We searched 11 crystals that contain silicon for one with a volume per atom of 21.807 Å³, within 0.500 Å³, calculating the volume per atom of each candidate in turn with SevenNet-0 in SevenNet.

The following table lists the mean atomic mass, already known for each candidate.

| candidate | mean atomic mass (u) |
|---|---|
| Ti2Si3Ge (C2) | 42.1 |
| Co4NiSi10 (R-3m) | 38.4 |
| BaAuSi2Ge (I4mm) | 92.6 |
| SiC (Imm2) | 20.0 |
| LuRu2Si2 (I4/mmm) | 86.7 |
| SiSn7 (P3m1) | 107.4 |
| NiMoSi (half-Heusler) | 60.9 |
| NbW4MoSi8Ge4 (Amm2) | 80.0 |
| HfSi2GeO8 (Pmmm) | 36.3 |
| Si5C7 (Cm) | 18.7 |
| SiCO4 (P2_1) | 17.3 |

Previous results for crystals that contain silicon pointed to a larger volume per atom in those with a higher mean atomic mass, and this served as the guide for the search.

Ti2Si3Ge was taken first, and its volume per atom came out at 14.686 Å³. The result was below the target, and we moved to a higher mean atomic mass with NbW4MoSi8Ge4 (80.0 u), which gave 14.526 Å³. NbW4MoSi8Ge4 did not follow the rule of thumb, and its result ended further from the target. The mean atomic mass therefore did not fully decide the outcome, and we carried on. With the result too low, we chose SiSn7, whose mean atomic mass of 107.4 u was higher. Its calculation gave 34.164 Å³. A linear estimate based on the last two results gave a mean atomic mass of about 90.2 u. BaAuSi2Ge, with 92.6 u, came nearest of the candidates left and gave 22.008 Å³. That result matched 21.807 Å³ within the tolerance, so the search stopped after four runs.